### Which of the crystals that contain magnesium has the required Young's modulus

Among 14 crystals that contain magnesium, which has a Young's modulus of 111.8 GPa, within 3.0 GPa? We calculate the Young's modulus for one candidate after another with MACE-MPA-0 in MACE 0.3.16. For each candidate, the mean nearest-neighbour distance from earlier calculations is:

| candidate | structure | mean nearest-neighbour distance (Å) |
|---|---|---|
| MgSnAs2 | I-42d | 2.641 |
| Lu2MgIn | Heusler | 3.204 |
| MgGeS3 | R-3 | 2.422 |
| MgGeSbN | P3m1 | 2.142 |
| Mg2ZnHgO4 | I4mm | 2.078 |
| Mg2ZnHgO4 | Amm2 | 2.012 |
| MgZnO2 | R3m | 1.992 |
| MgNb2O6 | C2/m | 1.900 |
| Mg2Cd4Se3S3 | P3m1 | 2.586 |
| MgZn5S6 | R3 | 2.367 |
| CaMgH4 | P2_1/m | 2.044 |
| MgTiPtO4 | Imma | 2.005 |
| MgSb2O6 | Cmmm | 1.976 |
| MgAu2 | I4/mmm | 2.863 |

The choice is guided by a trend seen in earlier results for crystals that contain magnesium: a larger mean nearest-neighbour distance mostly comes with a lower Young's modulus. We begin with CaMgH4 and obtain 58.2 GPa. The result is below target, so a smaller mean nearest-neighbour distance is called for. MgNb2O6 has 1.900 Å and comes out at 113.4 GPa. The result meets the target of 111.8 GPa, so this is the crystal that was looked for.